This section asks which pressure gives In8As7P (I-42m) a lattice parameter a of 6.051 Å, within 0.003 Å, and answers it with PBEsol calculations in VASP. Calculations can be done at 0, 0.5, 1 and 2 GPa and at no other setting.

Starting at 0 GPa, the result is 6.068 Å.

It is known that pressure usually shortens the lattice parameters. With the current value too high, the search continues at 0.5 GPa, which yields 6.051 Å.

This is within the tolerance, and the search ends.